**Screen of crystals that contain zinc by maximum zone-centre phonon frequency without LO shift**

Using PET-MAD-S 1.6 in UPET, the maximum zone-centre phonon frequency without LO shift is calculated candidate by candidate until one of the 11 crystals that contain zinc comes within 4.00 cm⁻¹ of 349.53 cm⁻¹. The table below lists the mean nearest-neighbour distance of each candidate, taken from earlier calculations.

| candidate | structure | mean nearest-neighbour distance (Å) |
|---|---|---|
| Zn5Cd2Se7 | R3m | 2.4780 |
| Mg2ZnCdSe4 | Pm | 2.5260 |
| Mg2ZnSeS2 | Cm | 2.4024 |
| Zn2C | Pnnm | 2.0328 |
| ZnAgSi | P-6m2 | 2.5720 |
| Zn3Cd2SeS4 | R3m | 2.4066 |
| ZnCdSi | P-6m2 | 2.5910 |
| Cs4ZnCl6 | Im-3m | 2.8540 |
| Zn6Se5S | P3m1 | 2.4221 |
| Zn3Hg3Se2S4 | P3m1 | 2.4377 |
| Zn6Te5S | P-4m2 | 2.5806 |

Among crystals that contain zinc, a larger mean nearest-neighbour distance has mostly gone with a lower maximum zone-centre phonon frequency without LO shift in earlier results, and the search uses this as a guide. Starting with Zn3Cd2SeS4, the calculation gives 338.43 cm⁻¹. With the result too low, Mg2ZnSeS2 follows, having a smaller mean nearest-neighbour distance of 2.4024 Å. It gives 352.03 cm⁻¹. With this result, the search has found its crystal.